This part looks for the pressure that gives NiCu4AgSn2 (R3m) a mean nearest-neighbour distance of 2.549 Å, within 0.002 Å. All runs use PBEsol in VASP 6.6.1. The workflow supports runs at 0, 2, 4 and 8 GPa and at no other settings.

Our first run is at 0 GPa and gives 2.571 Å.

The value so far is too high. Since pressure usually brings the atoms closer together, the next setting to try is 4 GPa, which gave 2.550 Å.

This is close enough to the target of 2.549 Å, and the search ends after two runs.